Choice of a crystal among crystals of space group R3m by mean nearest-neighbour distance

The task is to find, among 12 crystals of space group R3m, one with a mean nearest-neighbour distance of 2.434 Å within 0.020 Å. Candidates are calculated one by one with r2SCAN+rVV10 in the unnamed plane-wave code.

The mean atomic mass of the candidates, known in advance, is listed below.

```
candidate	mean atomic mass (u)
SrCaNCl	44.29
Cd2Hg2SeS3	100.14
Al3GaInP5	42.04
Al3GaInAs5	64.01
CoNiPdRuSi8	45.82
Hf3Si4Ge4C3	69.60
Y2ScGaN4	43.56
InTe	121.21
Pt2Ru2SiGe	115.50
ZrTiSn2O6	47.25
CuGeAsTe	84.67
InSe	96.90
```

Among crystals of space group R3m, a higher mean atomic mass has mostly gone with a larger mean nearest-neighbour distance in earlier results, and the search uses this as a guide.

First comes InTe. Its mean nearest-neighbour distance is 2.813 Å.

Too high, so the search moves to a lower mean atomic mass. The choice is Hf3Si4Ge4C3, with 69.60 u, which gives 2.180 Å.

A straight line through the two latest results gives about 90.31 u for the mean atomic mass. The nearest candidate left, CuGeAsTe at 84.67 u, gives 2.427 Å.

This crystal meets the target of 2.434 Å within the tolerance and is the one that was looked for.